Among 10 crystals that contain aluminium, we look for a Debye temperature of 361 K, within 20 K, and run PET-OMat-S in UPET on one candidate at a time.

Each candidate already has a calculated mean nearest-neighbour distance, shown in the table.

```
candidate             mean nearest-neighbour distance (Å)
Mn2AlCo4Ge (P4/mmm)                                2.4705
Al4Ga4Sb5As3 (P3m1)                                2.5786
AlGa5Sb3As3 (R3)                                   2.5489
ScAlAs2 (P4/mmm)                                   2.7011
LaAl (CsCl type)                                   3.2928
Al6AsN5 (P31m)                                     1.9517
Sc6Al3Ga2InN12 (P-1)                               2.1496
AlCu8 (I4/mmm)                                     2.5658
Al5Rh4Ir (P4/m)                                    2.5957
AlFe2Sn (P-3m1)                                    2.5166
```

The search draws on earlier results for crystals that contain aluminium, in which the Debye temperature is mostly lower where the mean nearest-neighbour distance is larger.

For Mn2AlCo4Ge, the first candidate, we obtain a Debye temperature of 532 K. The result exceeds the target. We therefore pick ScAlAs2, whose mean nearest-neighbour distance is larger at 2.7011 Å, and obtain 372 K. It is the crystal the search is after, so no further candidate is checked.